Calculations with WC, carried out in SIESTA for one candidate after another, are used to find which of 11 crystals of space group Cmcm has a density of 3.155 g/cm³ within 0.200 g/cm³. Already available for all candidates is the mean atomic mass, listed in the following table.

\begin{tabular}{lr}
\hline
candidate & mean atomic mass (u) \\
\hline
K2AgP & 54.26 \\
MoB & 53.38 \\
Ga2O3 & 37.49 \\
SrPb & 147.41 \\
K2CuP & 43.18 \\
MgSiO3 & 20.08 \\
SrZnO2 & 46.25 \\
Mg3VN3 & 23.70 \\
LaAu & 167.94 \\
TlGeI3 & 131.54 \\
K2AuP & 76.53 \\
\hline
\end{tabular}

Among crystals of space group Cmcm, a higher mean atomic mass has mostly gone together with a higher density in earlier results, and the search makes use of this.

A first calculation, for TlGeI3, yields a density of 6.139 g/cm³. The result lies above the target. The next candidate therefore has a lower mean atomic mass, namely K2AuP at 76.53 u, and gives 4.636 g/cm³. Fitting a straight line to the last two results gives about 22.33 u as the mean atomic mass for the target. With 23.70 u, Mg3VN3 is the nearest candidate left, and it comes out at 3.279 g/cm³. This crystal is the one sought, and the search ends after three runs.